## Density of Ga5In3C6 (Pm) as a function of share of Ga replaced by Tl

Which share of Ga replaced by Tl gives Ga5In3C6 (Pm) a density of 8.703 g/cm³ within 0.100 g/cm³? Calculations with r2SCAN in VASP 6.6.1 answer this. Calculations are available only at 0, 20, 60, 80 and 100 %.

We start at 0 % and obtain 6.253 g/cm³. Too low a value from the first run, made at the outermost setting, leaves one side to search. Running 60 % next yields 8.094 g/cm³. A linear estimate from the last two points gives about 80 %. The closest setting available, 80 %, gives 8.697 g/cm³. This is within the tolerance, so the search ends after three runs.